This search concerns CaO (rock salt): which thickness of a film with (110) faces gives a mean nearest-neighbour distance of 2.3636 Å, within 0.0030 Å? Each run is a rigid-ion Morse calculation in LAMMPS 22 Jul 2025. We can only run the calculations at 3.4, 6.8, 10.2 and 13.7 Å.

We start at 10.2 Å and get 2.3538 Å.

Too low so far. To learn which way to move, we add a run at 13.7 Å, which gives 2.3623 Å.

That result is close enough to the target of 2.3636 Å, and we stop after two runs.